Finding the right biaxial strain in the (001) plane for the volume per atom of TaNO (C2/m)

You wanted to know what biaxial strain in the (001) plane brings the volume per atom of TaNO (C2/m) to 13.59 Å³, give or take 0.03 Å³. I ran PET-OMAD-S calculations in UPET to find out. The set-up only allows runs at 0, +1, +2 and +3 %, so I can't check any intermediate values.

Starting at +3 %, I obtained 13.98 Å³. So far the value had come out too high. As stretching a crystal usually gives it more volume, the sensible next step was +2 %, and that run gave 13.78 Å³. Going by a straight line through the two most recent runs, the target should lie near +1.1 %. I used the nearest available setting, +1 %, which gave 13.58 Å³. That falls within the tolerance, so no further runs were needed.